Selecting one of the films that contain lanthanum by its work function

Out of 14 films that contain lanthanum, I want one whose work function comes to 4.07 eV within 0.05 eV. The calculations use PBEsol in Quantum ESPRESSO, and I do them for one candidate at a time. I collected the mean nearest-neighbour distance of the candidates from earlier calculations in the following table.

| candidate | crystal structure | film | mean nearest-neighbour distance (Å) |
|---|---|---|---|
| LaNiPtSi2(100) | I4mm | 6.3 Å | 2.471 |
| LaAl3(0001) | P6_3/mmc | 9.2 Å | 2.850 |
| LaRu2P2(101) | I4/mmm | 11.3 Å | 2.449 |
| KLaNb2O6(100) | I-42m | 5.6 Å | 2.034 |
| LaIr2Si2(100) | P4/nmm | 6.3 Å | 2.517 |
| La2AuPt(010) | Amm2 | 7.9 Å | 2.897 |
| LaC2(001) | I4/mmm | 16.3 Å | 1.718 |
| LaPd2Sb2(100) | P4/nmm | 4.6 Å | 2.715 |
| LaCu2(11-20) | P6/mmm | 6.4 Å | 2.614 |
| LaMg2Ni(001) | Cmcm | 16.5 Å | 2.742 |
| LaSe(110) | rock salt | 8.5 Å | 2.945 |
| LaNi2SiGe(110) | I4mm | 8.2 Å | 2.407 |
| LaPd3(111) | Cu3Au type | 7.2 Å | 2.865 |
| LaSi(010) | Pnma | 5.9 Å | 2.753 |

Earlier results for films that contain lanthanum show that those with a larger mean nearest-neighbour distance mostly have a smaller work function. This relation guides the choice among the candidates.

For LaRu2P2(101), the first candidate, I get 4.69 eV. Since the result is above the target, I picked a crystal with a larger mean nearest-neighbour distance: LaAl3(0001), at 2.850 Å. It gives 3.28 eV. A straight line through the last two points gives a target mean nearest-neighbour distance of roughly 2.625 Å. Among those left, LaCu2(11-20) is closest at 2.614 Å, and its result is 3.38 eV. Since the result is below the target, I picked a crystal with a smaller mean nearest-neighbour distance: LaNiPtSi2(100), at 2.471 Å. It gives 4.05 eV. That is within tolerance of the target, so this is the crystal the search was for.